### Control of the uniaxial stress of TiNbN2 (P4/mmm) through the strain along [001] under uniaxial stress

At which strain along [001] under uniaxial stress does the uniaxial stress of TiNbN2 (P4/mmm) come to -10.6 GPa, within 0.9 GPa? We answered this with SCAN calculations in VASP 6.6.1. Only -1.6, -0.8, +0.8 and +1.6 % are available as settings for the runs.

We started at +0.8 %. This gives 4.0 GPa.
The current result is too high. Because more stretching needs more tensile stress, the search moved to -0.8 %, which gave -4.6 GPa.
From a straight line through the last two results, the target lies at about -1.92 %. At -1.6 %, the closest setting, the value is -10.4 GPa.
This meets the target within the tolerance. The search required three runs.